**Finding the strain along [110] under uniaxial stress that gives TiVO4 (P-42_1m) a target density**

The target here is a density of 4.44 g/cm³ for TiVO4 (P-42_1m), accepted within 0.01 g/cm³. Runs at different values of the strain along [110] under uniaxial stress are calculated with PBEsol in the unnamed code until one meets it. Only the settings -1, 0, +1 and +2 % can be computed.

The starting point is 0 %, and the result there is 4.51 g/cm³. So far the value is too high. It is known that stretching a crystal usually lowers its density, and this points to +1 % as the next setting. The run there returns 4.48 g/cm³. A straight line through the last two runs reaches the target at about +2.3 %. The nearest available setting is +2 %, which gives 4.45 g/cm³. That is close enough to the target of 4.44 g/cm³, and the search stops after three runs.